**Target density for MoGe (P2_13): search over biaxial strain in the (001) plane**

The aim is to find the biaxial strain in the (001) plane at which the density of MoGe (P2_13) reaches 9.022 g/cm³, within 0.010 g/cm³. This is determined by calculations with MACE-MPA-0 in MACE 0.3.16. Calculations are available only at the following settings: -1, 0, +1 and +2 %.

A first calculation at +2 % gives 8.801 g/cm³.

It is known that stretching a crystal usually lowers its density. As the value was too low, the search moved to +1 %, and the result was 8.873 g/cm³.

The linear estimate from the last two runs is about −1.1 %. The run is made at −1 %, the nearest available setting, and gives 9.021 g/cm³.

This meets the target within the tolerance. In total, three runs were needed.